Calculations with PBE, performed in SIESTA, are used to determine the biaxial strain in the (001) plane at which the minimum direct gap of La4SeSO4 (P2/m) equals 2.87 eV to within 0.01 eV. Within this study, a crystal can be evaluated at 0, +1.2, +2.4 and +3.6 % only.

Starting at +3.6 %, one obtains 2.63 eV. The first run lay at the limit of the available settings, and its value is too low. Of the settings left, +2.4 % is taken next. The result is 2.76 eV.

According to a linear estimate based on the last two runs, the target should be met at about +1.4 %. At +1.2 %, the nearest setting that can be used, the result is 2.88 eV. This agrees with the target of 2.87 eV within the tolerance, and the search ends after three runs.